The density is to be 8.976 g/cm³, within 0.200 g/cm³, for one of 11 crystals of space group Pmmn that contain silver. Candidates are calculated singly with PBEsol, using VASP 6.6.1.

The mean atomic mass, already known for each candidate, is listed below.

```
candidate	mean atomic mass (u)
Ag2AuSn	132.85
AgSn	113.29
AgRu	104.47
Ag3Sb	111.34
AlAg3	87.65
Ag2GeO3	56.06
Cu3Ag	74.63
AgAu3	174.69
KAgBr2	76.69
CuAg2Sn	99.50
CuAg	85.71
```

For crystals of space group Pmmn that contain silver, earlier results show the density is mostly higher where the mean atomic mass is higher. That points the way. The first candidate is AgRu. Its density comes out at 11.648 g/cm³. Too high, so KAgBr2 is tried next, with its lower mean atomic mass of 76.69 u. Result: 4.489 g/cm³. Linearly, the target corresponds to a mean atomic mass of about 94.10 u. Among the remaining crystals, CuAg2Sn, with 99.50 u, is nearest. It gives 9.838 g/cm³. The linear estimate for the mean atomic mass is about 95.82 u. The nearest candidate left is AlAg3 (87.65 u), giving 9.000 g/cm³. That matches the target within the tolerance, and the search is complete after four runs.